For WO2 (P6_3/mmc), the number of layers is varied until the band gap is within 0.01 eV of 1.13 eV. The runs use LDA in GPAW 26.7.0. The crystal structures were relaxed with rev-vdW-DF2 before these calculations. Results can be obtained for 1, 2, 3 and 4 layers, and for no setting in between or beyond.

The first run, at 2 layers, gives 1.19 eV. Since the result is too high and the direction of change is unknown from one point, a run at 3 layers is added. It yields 1.12 eV. This meets the target within the tolerance. The search ends after two runs.